Search among films with (11-20) faces for a crystal with a set ionisation energy

Among 12 films with (11-20) faces, a crystal with an ionisation energy of 3.65 eV, within 0.10 eV, is sought. Candidates are calculated one after the other with PBEsol in GPAW 26.7.0.

Earlier calculations provide the band gap of every candidate, as shown below.

```
candidate          crystal structure    film  band gap (eV)
MgZnO2(11-20)                    R3m   8.1 Å           1.93
ScCuS2(11-20)                   P3m1   3.7 Å           1.58
AlCdAsSe(11-20)                  R3m   6.2 Å           1.09
Ge2SnTe2Se(11-20)               P3m1   6.3 Å           0.34
CdPbSeS(11-20)                   R3m  10.4 Å           1.51
Ga3AlAs4(11-20)                 P3m1   4.0 Å           1.81
NaS(11-20)                  P6_3/mmc   4.5 Å           1.74
ScAlN2(11-20)                   R-3m   7.6 Å           0.63
YAlN2(11-20)                    R-3m   4.8 Å           0.33
AgBiS2(11-20)                   R-3m   8.3 Å           1.69
K4HgP2(11-20)                   R-3m  11.2 Å           0.66
K2PtC2(11-20)                  P-3m1   7.6 Å           0.36
```

The selection is guided by a trend seen in earlier results for films with (11-20) faces: where the band gap is larger, the ionisation energy is mostly higher as well.

A first calculation was made for YAlN2(11-20), giving 3.26 eV. Since the result was too low, ScAlN2(11-20) was chosen next for its larger band gap of 0.63 eV. A value of 3.71 eV was obtained. The target is reached with ScAlN2(11-20), whose result is 3.71 eV, after two runs.